Target: a bulk modulus of 82 GPa, within 2 GPa, among 8 crystals with the cubic perovskite structure. Candidates are calculated sequentially with r2SCAN in the unnamed code.

Each candidate's mean nearest-neighbour distance has already been calculated. The values are summarised in the table below.

| candidate | mean nearest-neighbour distance (Å) |
|---|---|
| BaTiO3 | 2.1625 |
| HgReO3 | 2.1187 |
| YAlO3 | 1.9932 |
| TiGeO3 | 2.0864 |
| SrGeO3 | 2.0590 |
| AlRuO3 | 1.9855 |
| BaTaO3 | 2.2154 |
| BaHfS3 | 2.7038 |

Among crystals with the cubic perovskite structure, a larger mean nearest-neighbour distance has mostly gone with a lower bulk modulus in earlier results. The search uses this to decide which candidate to try. We begin with BaTaO3, which gives 196 GPa. Since the value is too high, BaHfS3 is tried next because of its larger mean nearest-neighbour distance of 2.7038 Å. Its result is 81 GPa. This is the crystal the search was looking for, so it ends here.